We sought the biaxial strain in the (010) plane at which the minimum direct gap of Cs3Rb2KBr3Cl3 (Cmm2) reaches 4.73 eV, within 0.01 eV. The minimum direct gap was calculated with r2SCAN in Quantum ESPRESSO. The structures used here had been relaxed with PBE. Only 0, +1.2, +2.4 and +3.6 % are available as settings for the runs.

A first calculation at +3.6 % yields 4.64 eV.

An extreme setting was tried first. It gave a value that was too low, which left settings on one side only. The second run, with +1.2 %, gave 4.82 eV.

From a straight line through the last two results, the target lies at about +2.4 %. At +2.4 %, the closest setting, the value is 4.73 eV.

This meets the target within the tolerance. The search required three runs.